Aim: find the biaxial strain in the (001) plane at which KNiPS4 (P4_2/mnm) has an effective electron mass of 1.17 mₑ, within 0.01 mₑ. Method: PBE, run in CP2K. The structures had been relaxed beforehand with r2SCAN. The choice is restricted to 0, +1, +2 and +3 %.

The first run, at 0 %, gives 1.09 mₑ.

Since the first run sat at the edge of the available settings and its value was too low, the remaining settings all lie on one side. Of these, +2 % is tried next and gives 1.26 mₑ.

A straight line through the last two runs reaches the target at about +0.9 %. The nearest available setting, +1 %, gives 1.17 mₑ.

That is within the tolerance, so the search ends here.

Summary of every run, earliest first.

| strain (%) | electron mass (mₑ) |
|---|---|
| 0 | 1.09 |
| 2 | 1.26 |
| 1 | 1.17 |